**Finding the biaxial strain in the (001) plane that gives Cu2ZnSnS4 (I-42m) a chosen volume per atom**

For Cu2ZnSnS4 (I-42m), we look for the biaxial strain in the (001) plane that gives a volume per atom of 20.448 Å³ within 0.020 Å³. The volume per atom is calculated with PBE, using VASP. For this question, the set of allowed settings is fixed: -0.8, 0, +0.8 and +1.6 %.

At +0.8 %, the first run gives 20.574 Å³.

The next run uses 0 % and gives 20.448 Å³. This choice follows from two facts: the value so far is too high, and stretching a crystal usually gives it more volume.

The value is close enough to the target of 20.448 Å³, so no further run is needed.